Goal: a density of 5.227 g/cm³ for YScN2 (P4/mmm), within 0.007 g/cm³, set by strain along [100] under uniaxial stress. All runs are PET-OMat-S calculations in UPET. Permitted settings for the runs are -4.5, -3, -1.5 and 0 %. Intermediate values are not available.

At 0 %, the result is 5.079 g/cm³. The value is too low. Since stretching a crystal usually lowers its density, the next run uses -1.5 %, which gives 5.126 g/cm³. The last two runs, joined by a straight line, meet the target at roughly -4.7 %. The next run is at -4.5 %: 5.226 g/cm³. The target is met within the tolerance, which ends the search.